### Finding a crystal with a chosen volume per atom among crystals of four elements

Our task is to find, among 12 crystals of four elements, a crystal with a volume per atom of 14.952 Å³, within 0.800 Å³. Each candidate gets its own r2SCAN calculation in VASP 6.6.1. The table gives the mean atomic mass of each candidate, which we know from the start:

| candidate | structure | mean atomic mass (u) |
|---|---|---|
| BaNa2BrN | P4/mmm | 55 |
| Al3NiRhIr | P4mm | 72 |
| HgPb2TeS2 | P3m1 | 134 |
| BaSrZr2O6 | R3m | 50 |
| SiGePb2O8 | I-4 | 54 |
| Ge3SnTe2Se2 | C2/m | 94 |
| Al2PbB2O7 | R32 | 33 |
| Zn2CdHg2Te5 | Imm2 | 128 |
| YSc2AlN4 | Cccm | 33 |
| In4CdP4Se | R3m | 77 |
| NbW2CN2 | Pm | 83 |
| ZrTi2MoSi4 | C2/m | 49 |

Earlier results for crystals of four elements show that those with a higher mean atomic mass mostly have a larger volume per atom. We use that to pick which candidate to try.

1. First up is Ge3SnTe2Se2. It comes out at 25.866 Å³.
2. Too high. We move to a lower mean atomic mass and take BaSrZr2O6, whose mean atomic mass is 50 u. It gives 14.604 Å³.

That matches what we want, so this crystal is our answer.